This section asks which share of As replaced by P gives AlAs (zinc blende) a density of 3.48 g/cm³, within 0.08 g/cm³, and answers it with GFN1-xTB calculations in tblite. Calculations can be done at 0, 25, 50, 75 and 100 % and at no other setting.

Starting at 100 %, the result is 2.24 g/cm³. A value that is too low at the outermost setting leaves a single direction open. The search therefore continues with 75 % and obtains 2.67 g/cm³. A straight line through the two latest results crosses the target near 28 %. The closest available setting is 25 %, and it yields 3.51 g/cm³. With this value the target of 3.48 g/cm³ is met, and no further run is needed.

The following table gives each of these runs in order of execution.

```
share replaced (%),density (g/cm³)
100,2.24
75,2.67
25,3.51
```